# Screening films that contain silicon for a target work function

Search among 13 films that contain silicon for a work function of 3.799 eV (tolerance 0.040 eV). Each candidate run separately, PBEsol in the unnamed code.

Known values of mean nearest-neighbour distance from previous calculations, per candidate:

\begin{tabular}{lrrr}
\hline
candidate & crystal structure & film & mean nearest-neighbour distance (Å) \\
\hline
VSi2(11-20) & P6\_222 & 9.8 Å & 2.45 \\
LiAlSi(001) & P4/nmm & 13.2 Å & 2.62 \\
TiSi(010) & Cmmm & 8.2 Å & 2.62 \\
ZrTiSi2(100) & P2\_1/m & 5.1 Å & 2.58 \\
CaCo2Si2(100) & I4/mmm & 5.8 Å & 2.37 \\
CoNiSi2(010) & Pmc2\_1 & 17.2 Å & 2.24 \\
NiSi(001) & – & 8 Å, Ni at the surface & 2.25 \\
SiGe4Sn3(100) & – & 11 Å, Si at the surface & 2.65 \\
MnSi(001) & P2\_13 & 11.2 Å & 2.30 \\
VMo4Si2Ge(101) & I4/mcm & 8.6 Å & 2.51 \\
Ni2PtIrSi4(010) & – & 12 Å, Ir at the surface & 2.30 \\
TiSi2(110) & Fddd & 6.2 Å & 2.40 \\
W2MoSi6(100) & C2/m & 3.9 Å & 2.44 \\
\hline
\end{tabular}

Previous results for films that contain silicon: larger mean nearest-neighbour distance, mostly smaller work function. Used to order the candidates. Start with CaCo2Si2(100): 4.160 eV. Above target. The next candidate, VSi2(11-20), has a larger mean nearest-neighbour distance of 2.45 Å and returns 4.365 eV. Away from the target with VSi2(11-20), contrary to what mean nearest-neighbour distance suggested. Continuing the search. We are above the target, so we move to a larger mean nearest-neighbour distance and take LiAlSi(001) (2.62 Å). The result is 3.136 eV. A line through the last two points gives mean nearest-neighbour distance near 2.53 Å. VMo4Si2Ge(101), at 2.51 Å, is nearest. Result 4.404 eV. Linear estimate puts the mean nearest-neighbour distance at about 2.56 Å, so ZrTiSi2(100) (2.58 Å) is next. It gives 3.816 eV. Accepted as the crystal looked for. Total: five runs.